# Finding the pressure that gives HfTiPb2O6 (P4mm) the wanted lattice parameter c

Our question is this: which pressure brings the lattice parameter c of HfTiPb2O6 (P4mm) to 8.2354 Å, to within 0.0300 Å? To find out, we run calculations with PET-OMat-S in UPET. Only the settings 0, 5, 10, 15 and 20 GPa can be used for the runs, so we have to pick from this list.

Our first run is at 0 GPa. It gives 8.5061 Å. Our result is too high, so we need to move the setting. We know that pressure usually shortens the lattice parameters. That points us to 5 GPa, which gives 8.2260 Å. This result is within the tolerance, and we are done after two runs.